For Si2N2O (Cmc2_1), the question is which pressure brings the minimum direct gap to 5.53 eV within 0.08 eV. Calculations with PBEsol in Quantum ESPRESSO were used to find out. In practice, runs were possible at the following settings and no others: 0, 5, 10 and 20 GPa.

At 0 GPa, the first calculation gives 4.95 eV. The first run used the setting at one end of the available range, and the value it gave was too low. This meant that only the settings on one side of it were left to try, so the next run used 5 GPa, which gave 5.31 eV. The last two runs, joined by a straight line, point to about 8.1 GPa. At 10 GPa, the closest setting to that, the value is 5.72 eV. None of the available settings met the tolerance. The target, 5.53 eV, lies between the results for 5 GPa and 10 GPa, two neighbouring settings, and 10 GPa comes closest with 5.72 eV. Drawing a straight line between the two results gives an estimate of about 7.7 GPa for the target.